## How the mean nearest-neighbour distance of Na6BiSbO8 (P2) responds to biaxial strain in the (100) plane

At which biaxial strain in the (100) plane does Na6BiSbO8 (P2) have a mean nearest-neighbour distance of 2.149 Å, to within 0.001 Å? We address this with SevenNet-0 calculations in SevenNet. Calculations could be carried out at -4.5, -3, -1.5 and 0 % and at no other settings.

At 0 %, the calculation yields 2.168 Å. The result so far is too high. It is known that stretching a crystal usually moves its atoms apart. The next run therefore uses −1.5 %. It gives 2.159 Å. A straight line through the last two runs reaches the target at about −3.2 %. The nearest available setting is −3 %. It gives 2.149 Å. The tolerance is met, and the search stops after three runs.

The runs described above are summarised here in the order in which they were performed.

| strain (%) | mean nearest-neighbour distance (Å) |
|---|---|
| 0 | 2.168 |
| −1.5 | 2.159 |
| −3 | 2.149 |